### Crystals that contain sodium: screening by elastic constant C44

Which of 10 crystals that contain sodium has an elastic constant C44 of 17 GPa, within 1 GPa? To answer this, the elastic constant C44 is computed for each candidate in turn, with PET-OMat-S in UPET 0.3.1. The candidates and their mean nearest-neighbour distances, taken from earlier calculations, are as follows.

\begin{tabular}{lrr}
\hline
candidate & structure & mean nearest-neighbour distance (Å) \\
\hline
BaNa2IN & P4/mmm & 2.767 \\
Na2Al2SiAs & P4mm & 2.755 \\
Na2O & Pn-3m & 2.189 \\
NaHgSb & P4/nmm & 3.093 \\
NaLiAg2Te2 & P-3m1 & 2.949 \\
NaLaCu10 & P6/mmm & 2.564 \\
NaNbS2 & P6\_3/mmc & 2.596 \\
Na3Bi & Fm-3m & 3.339 \\
NaLiGaH2 & I4mm & 1.914 \\
Na6TeC & R-3m & 2.763 \\
\hline
\end{tabular}

For crystals that contain sodium, a larger mean nearest-neighbour distance has in earlier results usually been accompanied by a lower elastic constant C44. The next candidate was selected accordingly.

1. The search begins with Na6TeC, which gives 4 GPa.
2. The value falls short of the target. The next candidate therefore has a smaller mean nearest-neighbour distance: Na2O, at 2.189 Å, which gives 29 GPa.
3. A straight line through the last two results puts the target at a mean nearest-neighbour distance of about 2.465 Å. Of the remaining candidates, NaLaCu10 comes nearest, with 2.564 Å, and gives 40 GPa.
4. For NaLaCu10, the value departs from the target against the expected trend. This shows that other factors besides the mean nearest-neighbour distance play a part. The search continues. Since the result is too high, Na2Al2SiAs is chosen next for its larger mean nearest-neighbour distance of 2.755 Å. Its calculated value is 17 GPa.

This crystal is therefore the one sought.